At which share of S replaced by Se does the lattice parameter b of MoTeS (single layer) come to 17.8748 Å, give or take 0.0100 Å? We answer this with MACE-MPA-0 runs in MACE. The available settings are limited to 0, 33.3, 66.7 and 100 %, and the answer must be sought among these.

The first run, at 0 %, gives 17.5863 Å.

First run was at the edge of the available settings, and the value fell short. That leaves only settings on one side to try. Running 33.3 % next: 17.7532 Å.

A straight line through the last two runs hits the target at about 58 %. The nearest available setting is 66.7 %, which gives 17.7807 Å.

The last step helped but didn't reach the target. Next, 100 %, with 17.8700 Å.

That is within the tolerance, so the search stops here after four runs.